The target is a volume per atom of 11.6 Å³ for Ni (fcc), within 0.2 Å³, and the variable to adjust is the share of Ni replaced by Pd. Each run was a calculation with r2SCAN in the unnamed plane-wave code. The calculations were limited to the settings 0, 25, 50 and 100 %. Any answer therefore refers to one of these values rather than to a point in between.

At 0 %, the first calculation gives 10.5 Å³.

The first run used the setting at one end of the available range, and the value it gave was too low. This meant that only the settings on one side of it were left to try, so the next run used 25 %, which gave 11.7 Å³.

The result is within the tolerance of the target, so the search finished after two runs.

An interpolation between the runs suggests that exactly 11.6 Å³ corresponds to about 22.9 %.